The task is to find the pressure that gives LiF (rock salt) a mean nearest-neighbour distance of 1.9665 Å. The result may differ from the target by 0.0020 Å. Each run uses PBEsol in VASP 6.6.1. We can run calculations at the following settings only: 0, 1.5, 3, 4.5 and 6 GPa.

At 0 GPa, the first run gives 2.0015 Å. The last value was too high. It is known that pressure usually brings the atoms closer together. We therefore try 1.5 GPa. With this setting the result is 1.9886 Å. The last two runs define a straight line. That line meets the target at about 4.1 GPa. The next run is at the nearest available setting, 4.5 GPa, and gives 1.9659 Å. This is within the tolerance of the target. The search stops here.